Target band gap within films that contain gallium

Target: a band gap of 0.94 eV within 0.08 eV, among 11 films that contain gallium. Each candidate is calculated in turn with PBEsol in the unnamed code. Known mean nearest-neighbour distances of the candidates, taken from earlier calculations, are listed below.

| candidate | crystal structure | film | mean nearest-neighbour distance (Å) |
|---|---|---|---|
| AlGa2In2P5(010) | Cm | 4.0 Å | 2.332 |
| BaZnGaPt(11-20) | R3m | 4.4 Å | 2.664 |
| AlGa3P2N2(010) | Cm | 3.5 Å | 1.951 |
| AlGaInSb3(100) | Imm2 | 8.9 Å | 2.681 |
| Ga4Ru3(001) | C2/m | 4.8 Å | 2.487 |
| GaSb(11-20) | wurtzite | 8.6 Å | 2.623 |
| Ga3AlN4(010) | Cm | 7.9 Å | 1.875 |
| GaIn4Sb3As2(010) | Cm | 4.4 Å | 2.608 |
| Ga3InSbAs3(010) | Cm | 4.2 Å | 2.457 |
| GaCuSe2(110) | I-42d | 13.8 Å | 2.368 |
| Zn3Ga3Au2Hg(10-10) | – | 12 Å, Hg at the surface | 2.660 |

For films that contain gallium, earlier results link a larger mean nearest-neighbour distance mostly to a smaller band gap. The choice of candidates follows this.

1. AlGa3P2N2(010) first. Its band gap comes out as 2.45 eV.
2. The result is too high, which points to a larger mean nearest-neighbour distance. The next candidate is therefore Ga3InSbAs3(010), with a mean nearest-neighbour distance of 2.457 Å, and it gives 1.41 eV.
3. The value is above the target, so the next candidate has a larger mean nearest-neighbour distance. This is GaIn4Sb3As2(010) (2.608 Å), which gives 1.18 eV.
4. Above the target, so a larger mean nearest-neighbour distance is tried next. AlGaInSb3(100), at 2.681 Å, gives 0.61 eV.
5. Linear estimate for mean nearest-neighbour distance: about 2.639 Å. Next GaSb(11-20), the nearest remaining at 2.623 Å: 0.90 eV.

GaSb(11-20) meets the target with 0.90 eV, after five runs.